Finding the pressure that gives Si5Ge (I-4m2) the wanted mean nearest-neighbour distance

Goal: a mean nearest-neighbour distance of 2.3476 Å for Si5Ge (I-4m2), within 0.0020 Å, by tuning the pressure. Calculations: PBEsol in GPAW. My runs have to be done at one of 0, 1, 2 and 4 GPa.

Starting at 0 GPa, I get 2.3655 Å. So far the result is too high. I know that pressure usually brings the atoms closer together, so the next setting to try was 2 GPa. It gave 2.3487 Å. Good enough: the result is within tolerance, and I made two runs in total.